The volume per atom of Ti2Mo2C3 (R3m) is calculated at several values of biaxial strain in the (0001) plane with PBE in SIESTA 5.4.2, until it reaches 11.565 Å³ to within 0.030 Å³. The settings open to calculation are limited to -1, 0, +1 and +2 %.

A first run at 0 % yields 11.502 Å³. At this stage the result is too low. It is known that stretching a crystal usually gives it more volume, so the search moved to +1 %, which gave 11.666 Å³. The target of 11.565 Å³ falls between the results of two adjacent settings, 0 % and +1 %, and no available setting lies between these. Neither result is within the tolerance. The best available is 0 %, giving 11.502 Å³, and a straight-line estimate places the target near +0.4 %.